We want the pressure at which the change in volume per atom of CsPbBr2Cl (P4/mmm) reaches -8.108 %, within 0.300 %, and we find it with PBE calculations in GPAW. The runs are limited to 0.5, 1, 1.5 and 2 GPa, and nothing in between.

We begin with 1 GPa, which gives -4.448 %.

That lands above the target. To see which way to go, we run a second time at 0.5 GPa and get -2.365 %.

A straight line through our last two results says about 1.88 GPa. We pick 2 GPa, the setting nearest to it, and get -7.990 %.

We are within the tolerance now, so we can stop. In total it takes three runs.